Using VASP 6.6.1 with PBE+D3(BJ), I looked for the number of layers at which the band gap of GaInSeS (R3m) came to 0.4 eV, allowing a deviation of 0.1 eV. I was limited to runs at 1, 2, 3 and 4 layers, so no intermediate settings were tried.

Starting at 3 layers, I got 0.8 eV.

Too high, and one point was not enough to know the direction. A second run at 2 layers gave 1.2 eV.

The step had been in the wrong direction, so I turned around and ran 4 layers on the other side. That gave 0.4 eV.

The result was within the tolerance, which ended the search after three runs.